**Adjusting the pressure to obtain a chosen mean nearest-neighbour distance for ZnAu (CsCl type)**

At which pressure does the mean nearest-neighbour distance of ZnAu (CsCl type) come to 2.6770 Å, within 0.0050 Å? This question is answered here with PBEsol calculations in Quantum ESPRESSO. Only the settings 0, 5, 10 and 20 GPa were available for the runs.

The first run, at 10 GPa, gives 2.6533 Å. Physics gives a clear hint here: pressure usually brings the atoms closer together. With the value too low, the next setting to try was 0 GPa, and it produced 2.7057 Å.

According to a straight line through the last two points, the target lies at about 5.5 GPa. The nearest setting that can be used is 5 GPa, which gives 2.6774 Å. The run at 5 GPa gives 2.6774 Å, which meets the target of 2.6770 Å, so the search ends after three runs.

The following table brings together each of these runs, listed in the order they were done.

\begin{tabular}{lr}
\hline
pressure (GPa) & mean nearest-neighbour distance (Å) \\
\hline
10 & 2.6533 \\
0 & 2.7057 \\
5 & 2.6774 \\
\hline
\end{tabular}